The question here is which of 9 crystals of space group P4_2/mnm has a maximum zone-centre phonon frequency without LO shift of 566.8 cm⁻¹, within 20.0 cm⁻¹, with the maximum zone-centre phonon frequency without LO shift calculated for one candidate at a time at the PET-OMAD-S level in UPET 0.3.1.

As a starting point, the volume per atom of every candidate is available from earlier calculations, and these values are given in the following table.

| candidate | volume per atom (Å³) |
|---|---|
| TiSe2 | 21.8 |
| GeO2 | 9.4 |
| TiO2 | 10.3 |
| AlN | 10.9 |
| CdO | 16.8 |
| WSe2 | 21.0 |
| ZnO | 12.3 |
| ZnF2 | 11.6 |
| In3Os | 22.2 |

Earlier results for crystals of space group P4_2/mnm point to a common trend: where the volume per atom is larger, the maximum zone-centre phonon frequency without LO shift is mostly lower. This relation guided the choice of candidates.

1. The first candidate is In3Os, whose maximum zone-centre phonon frequency without LO shift comes out as 232.3 cm⁻¹.
2. Too low a result leads next to ZnO, whose volume per atom of 12.3 Å³ is smaller, and the calculation gives 566.9 cm⁻¹.

This value matches the target of 566.8 cm⁻¹ within the tolerance, so this crystal is the one sought.